Finding the strain along [100] under uniaxial stress that gives TaNb4VC2N4 (Cm) a target density

Which strain along [100] under uniaxial stress brings the density of TaNb4VC2N4 (Cm) to 8.88 g/cm³, within 0.01 g/cm³? Calculations with r2SCAN in VASP 6.6.1 can answer this. The available settings are limited to -1, 0, +1 and +2 %, so the answer has to be taken from among these.

At 0 %, the calculation gives 8.84 g/cm³. Because stretching a crystal usually lowers its density, and the current value is too low, the appropriate next step is −1 %. The run there gives 8.89 g/cm³. With the result inside the tolerance, the search stops at this point. For reference, interpolation between the calculated points puts the exact value of 8.88 g/cm³ at roughly −0.80 %.